Which share of Sb replaced by As gives Al3GaSb4 (Pm) a Debye temperature of 309 K, to within 4 K? This is determined by calculations with PBEsol in VASP. The choice of setting is restricted to 0, 25, 50, 75 and 100 %.

The first run, at 100 %, gives 360 K. The value from the first run, taken at a range limit, exceeds the target. The search continues on the one open side with 75 %, which gives 331 K. The last two results, joined by a straight line, reach the target at about 56 %. At 50 %, the nearest available setting, the result is 307 K. That meets the target of 309 K. Search complete.